## The biaxial strain in the (0001) plane at which GaN (wurtzite) reaches a given band gap

To find the biaxial strain in the (0001) plane at which GaN (wurtzite) has a band gap of 1.49 eV (within 0.03 eV), calculations were run with PBE using VASP. Within this data set, results can only be looked up at 0, +1.2, +2.4 and +3.6 %.

The first setting tried is 0 %, and the result is 1.71 eV.

The search started at one end of the available settings. That first value is too high, so the remaining candidates all lie on one side, and +2.4 % comes next. Its result is 1.41 eV.

Drawing a straight line through the last two results puts the target near +1.8 %. The closest setting that can be used is +1.2 %, and it gives 1.58 eV.

The search stops here without a setting that fits. The neighbouring settings +1.2 % and +2.4 % give results on both sides of 1.49 eV, but both are outside the tolerance. The closer of the two is +2.4 %, with 1.41 eV. A straight line between them suggests about +1.8 % as the point where the target would be met.